The aim is to find, among 12 crystals that contain gallium, a crystal whose minimum direct gap is 0.481 eV to within 0.100 eV. The minimum direct gap was computed with revTPSS in VASP 6.6.1, one candidate at a time. Before these calculations, the structures were relaxed with a different method, r2SCAN.

The mean atomic mass of every candidate is known in advance and is listed below.

| candidate | structure | mean atomic mass (u) |
|---|---|---|
| YScGa2O6 | P-3m1 | 36.9 |
| Al3Ga2InP6 | Pm | 43.4 |
| Ga2O3 | Ia-3 | 37.5 |
| ScGa2InO6 | P-3m1 | 39.5 |
| GaAs | zinc blende | 72.3 |
| YGa5N6 | P-3m1 | 43.5 |
| Al3Ga2Sb4P | R3m | 73.8 |
| Ga2In2GeO8 | C2/m | 43.8 |
| GaInBP3 | Imm2 | 48.0 |
| GaAs | wurtzite | 72.3 |
| Sc2Ga2InN5 | R3m | 41.4 |
| GaSnBO4 | Pnma | 37.6 |

The choice is guided by earlier results for crystals that contain gallium: those with a higher mean atomic mass mostly have a smaller minimum direct gap.

1. Starting with Al3Ga2InP6, we obtain a minimum direct gap of 1.532 eV.
2. This is above the target, so we turned to GaInBP3, whose mean atomic mass of 48.0 u is higher. Its result is 0.511 eV.

That matches the target of 0.481 eV, so this is the crystal sought, found after two runs.